For SiO2 (I-42d), the question is which biaxial strain in the (100) plane gives a density of 2.198 g/cm³ within 0.010 g/cm³. It is answered with PBEsol calculations, run in VASP 6.6.1. Runs are possible at -2.4, -1.2, 0, +1.2 and +2.4 %, and not at any setting in between.

The result of the first run, at 0 %, is 2.169 g/cm³.

Here the value is too low, and stretching a crystal usually lowers its density. This points to -1.2 % as the next setting, which yields 2.230 g/cm³.

No setting reaches the target of 2.198 g/cm³. The neighbouring settings -1.2 % and 0 % give results on either side of it, but neither lies within the tolerance. The closer of the two is 0 %, with 2.169 g/cm³. A straight line between the two results crosses the target at about -0.6 %.